This section determines, by calculation with rev-vdW-DF2 in VASP, the shear strain between [100] and [001] that gives GaIn3As2P2 (P-4m2) a mean nearest-neighbour distance of 2.5449 Å to within 0.0007 Å. At settings other than 0, +1.5, +3 and +4.5 %, no runs could be done.

A first run is made at +3 %. It gives 2.5359 Å. Being too low, the result calls for a change of setting whose direction is not yet known. The run at +1.5 % gives 2.5405 Å.

A straight line through the last two runs reaches the target at about +0.1 %. The nearest available setting is 0 %, which gives 2.5445 Å. The deviation from the target is now within the tolerance, and the search is concluded.